Among 9 films that contain vanadium, the task is to find one with a density of states near the Fermi level of 0.497 states/eV per atom, within 0.020 states/eV per atom. Candidates were run with PBEsol in Quantum ESPRESSO 7.5, one by one. Earlier calculations give the following values of mean nearest-neighbour distance for the candidates.

```
candidate       crystal structure                    film  mean nearest-neighbour distance (Å)
VZn2Au(110)                P4/mmm                   5.8 Å                                2.588
VNi4Si2Ge(100)                  –   9 Å, V at the surface                                2.318
TiVSi4(110)                  F222                   8.1 Å                                2.454
Hf2V2SO7(010)                   –  13 Å, S at the surface                                1.980
TiVN2(110)                 P4/mmm                   6.2 Å                                2.002
VPd3(100)                  I4/mmm                   3.8 Å                                2.511
Ti2VCN2(010)                 Immm                   8.3 Å                                1.997
Ta2V3Si(10-10)           P6_3/mmc                   8.4 Å                                2.488
VO2(001)                   rutile                   5.6 Å                                1.773
```

Earlier results for films that contain vanadium show that those with a larger mean nearest-neighbour distance mostly have a higher density of states near the Fermi level. This guides the choice of the next candidate.

The first candidate is TiVN2(110), whose density of states near the Fermi level comes out at 0.641 states/eV per atom.

Since the value is too high, the next candidate should have a smaller mean nearest-neighbour distance. That is VO2(001), at 1.773 Å, and it yields 0.491 states/eV per atom.

This crystal is the one we were looking for, so the search stops here.